Pressure as a means of setting the density of Co2Sn3Pb (Fmm2)

The question addressed here is what pressure gives Co2Sn3Pb (Fmm2) a density of 10.024 g/cm³, allowing a deviation of 0.040 g/cm³. It is answered by calculations with PET-OMat-S in UPET 0.3.1. Results can be obtained at 0, 2, 4, 6 and 8 GPa, but not at intermediate or further settings.

The value obtained at 0 GPa, the starting point, is 9.792 g/cm³.

So far the value is too low. It is known that pressure raises the density. The search therefore continues with 2 GPa, and the result is 10.009 g/cm³.

The run at 2 GPa, giving 10.009 g/cm³, lies within the tolerance, which ends the search after two runs.